Here the question is which of 12 crystals that contain ruthenium gives a density of 10.2 g/cm³. A deviation of 0.4 g/cm³ is allowed. The density is calculated candidate by candidate, using PBEsol in the unnamed code. Each candidate comes with a known mean atomic mass. The values are listed here.

```
candidate          mean atomic mass (u)
HfRu2Ge (P4/mmm)                  113.3
TaAgPtRu (F-43m)                  146.2
RuWO5 (P4/nmm)                     52.1
RuSi2 (fluorite)                   52.4
Ta2NbRuN4 (Pmm2)                   76.5
PtRu (CsCl type)                  148.1
CaRu4Sn6 (I-42m)                  105.1
Ru3Mo (P-6m2)                      99.8
GaCoCuRu (P4mm)                    73.3
MgRu (WC type)                     62.7
Sc3AuRu2 (P4/mmm)                  89.0
AgRu3 (P4/mmm)                    102.8
```

Among crystals that contain ruthenium, a higher mean atomic mass mostly goes with a higher density. Earlier results show this. We use it to pick the next candidate.

The first candidate is TaAgPtRu. Its density comes out at 15.7 g/cm³.

That is too high. So the next crystal should have a lower mean atomic mass. The choice is AgRu3, with a mean atomic mass of 102.8 u. It gives 12.0 g/cm³.

Draw a straight line through the last two results. It reaches the target near a mean atomic mass of 81.7 u. The closest remaining candidate is Ta2NbRuN4, with 76.5 u. Its result is 12.1 g/cm³.

Ta2NbRuN4 shows the limits of the guide. Its result is further from the target. The mean atomic mass does not explain everything. The search goes on. Since the result lies above the target, the next candidate should have a lower mean atomic mass. This is MgRu, with 62.7 u, and its calculation gives 7.0 g/cm³.

A linear estimate from the last two results gives a mean atomic mass of about 71.4 u. GaCoCuRu is nearest among those left. Its mean atomic mass is 73.3 u, and it gives 10.0 g/cm³.

The value lies within the tolerance. The crystal we wanted has been found.